## Matching a target formation energy within crystals of three elements

This brief looks among 14 crystals of three elements for one with a formation energy of -1.060 eV/atom, with a tolerance of 0.100 eV/atom. Runs use SevenNet-0 in SevenNet, one candidate at a time.

Below, I list the known mean atomic mass of every candidate.

```
candidate          mean atomic mass (u)
CdPb5Se6 (C2/m)                   135.2
Ag2BiSb (P-6m2)                   136.6
ZrSiO4 (P4/nbm)                    30.6
Mn3TeS2 (P3m1)                     59.4
ZrHfMn (Imma)                     108.2
TlAuO2 (P6_3/mmc)                 108.3
Hf2N2O (P-3m1)                     80.2
Nb4As3C (Pmmm)                     76.1
Mn3Al3Co2 (P-6m2)                  45.5
Ti3SiO8 (C2/m)                     25.0
HfZnN2 (P3m1)                      68.0
Ti4CN (P2/c)                       36.2
GaPt2W (Heusler)                  160.9
TaRh6Mo (P-6m2)                   111.8
```

Among crystals of three elements, a higher mean atomic mass has mostly gone with a higher formation energy in earlier results. This guides which candidate I try next. My first run is for ZrHfMn. The formation energy is 0.026 eV/atom. Too high. I pick Mn3TeS2, with a lower mean atomic mass of 59.4 u, and get -0.356 eV/atom. The result is above the target. Next is ZrSiO4, whose mean atomic mass is lower at 30.6 u. It gives -2.987 eV/atom. A straight line through the last two results puts the target at a mean atomic mass of about 51.7 u. Of those left, Mn3Al3Co2 comes nearest (45.5 u), and it gives -0.238 eV/atom. The linear estimate from the last two runs is a mean atomic mass near 41.0 u. The closest remaining candidate is Ti4CN, at 36.2 u. It gives -1.044 eV/atom. This is the crystal I was looking for, so the search ends here.